We search for the biaxial strain in the (001) plane that brings the strain normal to the plane of Si3Ge2 (C2/m) to 0.663 % ± 0.100 %, using PET-MAD-S 1.6 in UPET. The accessible settings are limited to -2, -1, +1 and +2 %.

The first run, at +2 %, gives -1.399 %. The value so far is too low. Since a crystal that is stretched in a plane usually gets thinner across it, the next run uses +1 %, which gives -0.715 %.

A straight line through the last two results puts the target near -1.0 %. We run the nearest available setting, -1 %, and get 0.695 %. With the result this close to 0.663 %, within the tolerance, no further runs are needed. The search took three runs.

All runs described above are listed below in the order they were made.

| strain (%) | normal strain (%) |
|---|---|
| 2 | -1.399 |
| 1 | -0.715 |
| -1 | 0.695 |